Task: find the biaxial strain in the (10-10) plane at which BaSi2 (CdI2 type) has a strain normal to the plane of 1.0 % ± 0.1 %, using PBEsol in the unnamed plane-wave code. Runs can be done only at -1.5, -0.75, +0.75 and +1.5 %.

The first run, at +1.5 %, gives -1.0 %. So far the result is too low, and a crystal that is stretched in a plane usually gets thinner across it. The search therefore moves to +0.75 % and obtains -0.5 %.

A straight line through the last two results points to roughly -1.50 %. We take -1.5 %, the nearest setting available, and get 1.0 %. The result is close enough to 1.0 %, and the search ends here.